Aim: to find which of 15 crystals that contain gallium has an effective hole mass of 1.40 mₑ, within 0.02 mₑ. The effective hole mass is calculated with LDA in CP2K, one candidate at a time. The candidates and their minimum direct gap, as obtained in earlier calculations, are set out below.

| candidate | structure | minimum direct gap (eV) |
|---|---|---|
| AlGa2Sb3 | P3m1 | 0.36 |
| CaGaAsO | P6_3mc | 1.68 |
| ZnGa2S4 | I-4 | 2.26 |
| ScAl2GaN4 | P3m1 | 3.02 |
| MgScGaO4 | R3m | 3.34 |
| Al4GaP5 | R3m | 2.11 |
| AlGa4As5 | I-4 | 0.76 |
| Ga2BP3 | P3m1 | 0.94 |
| AlGaIn3As3P2 | Cm | 0.38 |
| AlGaInP3 | P3m1 | 1.02 |
| GaInSeS | Pmn2_1 | 1.23 |
| Al2GaIn3P6 | P3m1 | 0.75 |
| Al5GaAs6 | P3m1 | 1.34 |
| Ga3AlN4 | Cm | 2.52 |
| GaAgSeS | I2_12_12_1 | 0.51 |

Within crystals that contain gallium, the minimum direct gap and the effective hole mass have so far tended to rise together, those with a larger minimum direct gap mostly having a larger effective hole mass. This informs the selection. The calculation of Ga2BP3, as first candidate, yields 0.23 mₑ. The result falls short of the target. The next candidate therefore has a larger minimum direct gap: MgScGaO4 (3.34 eV), which gives 1.40 mₑ. The result matches the target of 1.40 mₑ, so this crystal is the one looked for, found after two runs.